Among 12 films that contain sulfur, one is sought whose surface energy equals 0.593 J/m² to within 0.010 J/m². Candidates are calculated one by one with PBEsol in GPAW. For each candidate, the mean nearest-neighbour distance is already available from previous calculations.

```
candidate        crystal structure    film  mean nearest-neighbour distance (Å)
Zn3SeS2(100)                  Imm2   5.8 Å                                2.291
Cd2TeS(11-20)                  R3m   8.7 Å                                2.550
Pb2TeS(11-20)                 P3m1   4.3 Å                                2.783
AgBiS2(11-20)                 R-3m   4.0 Å                                2.415
ZnCd3Se2S2(010)                 Cm   8.3 Å                                2.418
Pb6TeSe2S3(100)               C2/m  19.2 Å                                2.872
BPS4(100)                      I-4  10.6 Å                                1.939
MgS(001)                 rock salt  10.4 Å                                2.549
Zn2BeS3(11-20)                P3m1   5.5 Å                                2.158
BaNiS2(001)                 P4/nmm   8.8 Å                                2.488
MgZn3S4(11-20)                P3m1   9.6 Å                                2.297
ZnCuTeS(11-20)                 R3m   7.6 Å                                2.301
```

Among films that contain sulfur, a larger mean nearest-neighbour distance has mostly gone with a lower surface energy in earlier results. The choice of candidates follows this.

1. The search starts with ZnCd3Se2S2(010), which gives 0.344 J/m².
2. Since the value is too low, the search moves to a smaller mean nearest-neighbour distance. BPS4(100), with 1.939 Å, gives 0.588 J/m².

This crystal is the one sought, and the search ends.